Goal: find among 14 films that contain gallium a crystal whose band gap is 0.69 eV, within 0.05 eV. Each candidate was calculated separately with PBEsol in GPAW.

Earlier calculations had given the mean nearest-neighbour distance for every candidate, as shown in the following table.

| candidate | crystal structure | film | mean nearest-neighbour distance (Å) |
|---|---|---|---|
| GaSn2Pb2(100) | P2/c | 6.1 Å | 2.819 |
| AlGa2InS6(010) | Cm | 7.4 Å | 2.278 |
| Li3Ga2(11-20) | R-3m | 8.7 Å | 2.636 |
| LiGaGe(11-20) | P6_3mc | 8.4 Å | 2.562 |
| Ga4SbAs3(010) | Cm | 8.2 Å | 2.464 |
| AlGa2As3(010) | Cmc2_1 | 6.9 Å | 2.418 |
| LiGaTe2(11-20) | R3m | 8.7 Å | 2.573 |
| LiGaS2(11-20) | P3m1 | 3.8 Å | 2.233 |
| AlGa2Sb2As(11-20) | P3m1 | 8.5 Å | 2.548 |
| GaInS2(100) | Pmn2_1 | 7.6 Å | 2.402 |
| Ga3SbAs2(100) | Imm2 | 8.3 Å | 2.483 |
| Zr3Ga2(100) | P4/mbm | 10.9 Å | 2.711 |
| GaInTl2Se4(110) | P2/m | 17.0 Å | 2.639 |
| GaInTe2(11-20) | R-3m | 8.5 Å | 2.793 |

Earlier results had shown that, for films that contain gallium, the mean nearest-neighbour distance and band gap mostly move in opposite directions, a larger mean nearest-neighbour distance going with a smaller band gap. This informed the choice.

1. We started with Ga4SbAs3(010), which gave 1.16 eV.
2. This was too high, so a crystal with a larger mean nearest-neighbour distance came next: LiGaGe(11-20), whose mean nearest-neighbour distance is 2.562 Å. It gave 0.00 eV.
3. A straight line through the last two results put the target at a mean nearest-neighbour distance of about 2.504 Å. The nearest remaining candidate was Ga3SbAs2(100) (2.483 Å), which gave 0.82 eV.
4. From a linear estimate through the last two results, the target lay near a mean nearest-neighbour distance of 2.496 Å. Of the candidates left, AlGa2Sb2As(11-20) came closest with 2.548 Å. It gave 0.70 eV.

So this was the crystal in question, found after four runs.